At which pressure the volume per atom of HfW2N3 (P-3m1) reaches 10.264 Å³, within 0.020 Å³, is determined below by a series of PBE calculations in VASP. The available runs are restricted to the settings 0, 4, 8 and 16 GPa.

A first calculation at 0 GPa gives 10.734 Å³. It is known that pressure lowers the volume per atom. With the present value too high, the appropriate next setting is 8 GPa, and it gives 10.481 Å³. From the last two runs, a linear estimate puts the target at approximately 14.9 GPa. The next run is therefore at 16 GPa, the nearest setting available, and gives 10.261 Å³. This meets the target within the tolerance, and the search is concluded.